## Finding the strain along [0001] under uniaxial stress for a target band gap in NaLiBrCl (R3m)

This search concerns NaLiBrCl (R3m) and its band gap. The target is 4.503 eV, with a tolerance of 0.006 eV. The setting to vary is the strain along [0001] under uniaxial stress, and the runs use PBE in ABINIT. We can run calculations at the following settings only: -2.25, -1.5, -0.75 and 0 %.

The first setting tried is 0 %. The calculation gives 4.461 eV.

The first run was made at a setting at one end of the range, and its value was too low, so only settings on one side remain. The next run therefore uses -1.5 %, which gives 4.541 eV.

A straight line through the two latest runs suggests about -0.79 %. The run is made at -0.75 %, the closest available setting. It gives 4.501 eV.

That meets the target of 4.503 eV. No further runs are needed.